# Locating a target mean nearest-neighbour distance for Ba2TiSnO6 (P4/mmm) by scanning the biaxial strain in the (100) plane

We determine the biaxial strain in the (100) plane at which the mean nearest-neighbour distance of Ba2TiSnO6 (P4/mmm) reaches 2.181 Å within 0.001 Å, using rigid-ion Morse calculations in LAMMPS. Within this study, simulations are restricted to -0.8, 0, +0.8 and +1.6 %.

Initially, at 0 %, the value is 2.173 Å. Physical reasoning sets the next step: stretching a crystal usually moves its atoms apart. As the value is too low, the search continues at +0.8 % and obtains 2.176 Å. From a straight line through the two latest results, the target lies near +2.13 %. We use +1.6 %, the closest setting, and obtain 2.180 Å. The result agrees with the target of 2.181 Å within the tolerance, and the search is complete.